# Picking a crystal with a given volume per atom from crystals of three elements

Goal: among 12 crystals of three elements, find one whose volume per atom is 13.26 Å³, allowing 0.60 Å³ either way. We run r2SCAN in VASP 6.6.1 for one candidate at a time. The table below gives the mean atomic mass of each candidate, which is known beforehand.

| candidate | structure | mean atomic mass (u) |
|---|---|---|
| NaScTe2 | P4/mmm | 80.79 |
| CdGeAs2 | R3m | 83.72 |
| CsHgBr3 | cubic perovskite | 114.64 |
| Ga4Sb3As | P3m1 | 89.89 |
| CaFe2As2 | I4/mmm | 60.32 |
| Li3ClO | Pm-3m | 14.45 |
| CaAl2Ge2 | P-3m1 | 47.86 |
| BaTiO3 | Cmmm | 46.64 |
| GaIn3As4 | Amm2 | 89.23 |
| ZrReH | P4/nmm | 92.81 |
| GePbSe2 | R-3m | 109.44 |
| InBBi2 | P-4m2 | 135.90 |

In earlier results for crystals of three elements, the crystals with a larger volume per atom were mostly the ones with a higher mean atomic mass, so we use the mean atomic mass to guide the search. The first candidate is NaScTe2, and its volume per atom comes out as 27.43 Å³. That is too high, so we pick a crystal with a lower mean atomic mass next: BaTiO3, whose mean atomic mass is 46.64 u. It gives 12.87 Å³. This crystal meets the target of 13.26 Å³ within the tolerance, and the search ends.